Biaxial strain in the (001) plane as a handle on the band gap of TlAg3Se2 (C2/m)

Here's a search for the biaxial strain in the (001) plane at which TlAg3Se2 (C2/m) has a band gap of 0.330 eV (tolerance 0.005 eV). All runs are WC, done in SIESTA 5.4.2. The atomic positions and cells were relaxed with r2SCAN first, and the calculations here were run on those structures. The calculations can only be done at -2.4, -1.6, -0.8 and 0 %. Any answer has to come from that set.

The first run, at 0 %, gives 0.368 eV. Since the first run used an extreme setting and its value was too high, the search can only move one way from there. The next run, with -1.6 %, gave 0.300 eV. From the last two runs, a linear estimate gives about -0.89 %. The next run is at -0.8 %, the closest setting available, and it gives 0.331 eV. That's within the tolerance, so the search is done.